This workflow searches for the pressure that brings the density of SnTe (CsCl type) to 7.67 g/cm³ (tolerance 0.05 g/cm³). Each run is a WC calculation in Quantum ESPRESSO 7.5. Runs are possible at 0, 2, 4 and 8 GPa and at no other setting.

At 0 GPa, the initial run yields 7.38 g/cm³. Because pressure raises the density and the current value is too low, the workflow selects 4 GPa as the next setting. It returns 7.87 g/cm³. A linear estimate from the last two results puts the target at roughly 2.4 GPa, so the next run is at 2 GPa. It gives 7.64 g/cm³. The value of 7.64 g/cm³ at 2 GPa is within tolerance, so the search is complete after three runs.